Finding the biaxial strain in the (0001) plane that gives TaNbAg2O6 (R3) a chosen volume per atom

For TaNbAg2O6 (R3), the volume per atom should reach 12.42 Å³, within 0.02 Å³. The biaxial strain in the (0001) plane needed is found with PET-MAD-S 1.6 in UPET. Calculations are available only at 0, +1.2, +2.4 and +3.6 %.

At 0 %, the first run gives 12.10 Å³. The value so far is too low. Since stretching a crystal usually gives it more volume, the next setting is +1.2 %, which gives 12.25 Å³.

By a straight line through the last two points the target lies at about +2.6 %. The run at +2.4 %, nearest to it, gives 12.41 Å³. The search therefore ends, since the result is within the tolerance.